At which strain along [001] under uniaxial stress does the median optical transition energy of Ba2TaBiO6 (C2/m) come to 6.480 eV, within 0.005 eV? Calculations with G0W0+BSE, run in VASP, are used to find out. These calculations start from structures that had already been relaxed with HSE06. Calculations are available only at -0.75, 0, +0.75 and +1.5 %.

Starting at 0 %, the result is 6.574 eV. As the result is too high and the direction is not yet known, a further run is made at −0.75 %. This gives 6.577 eV.

Reversing direction, the next run at +1.5 % gives 6.482 eV. As this is within the tolerance around the target, the search ends.